This entry records the search for a crystal, among 12 crystals of space group P3m1, with an elastic constant C44 of 24.0 GPa, within 4.0 GPa. The elastic constant C44 is calculated with PET-MAD-S 1.6 in UPET 0.3.1, one candidate at a time. For each candidate, the mean nearest-neighbour distance is available from earlier work and appears in the table below.

| candidate | mean nearest-neighbour distance (Å) |
|---|---|
| HfTiCN | 2.1995 |
| TiNb2MoN4 | 2.1776 |
| Al3SbP2 | 2.4186 |
| Sc3Al3Ga2N8 | 1.9480 |
| WMoC | 2.1111 |
| Ga2AsP | 2.3879 |
| AlInAs2 | 2.5021 |
| AlGaIn2N4 | 1.9895 |
| K2Ge2SbP | 2.8436 |
| Al4PN3 | 1.9431 |
| WSi3C4 | 1.8938 |
| ZnCdHgSe3 | 2.5602 |

Earlier results for crystals of space group P3m1 show that those with a larger mean nearest-neighbour distance mostly have a lower elastic constant C44. This trend guides the choice of the next candidate.

1. The initial calculation, for HfTiCN, returns 100.5 GPa.
2. With the value too high, ZnCdHgSe3 is chosen next for its larger mean nearest-neighbour distance of 2.5602 Å. The calculation returns 15.8 GPa.
3. Linear estimation from the two latest results points to a mean nearest-neighbour distance near 2.5253 Å. The remaining candidate closest to this is AlInAs2 (2.5021 Å), for which the result is 26.1 GPa.

This crystal therefore meets the target of 24.0 GPa within the tolerance and is the one sought.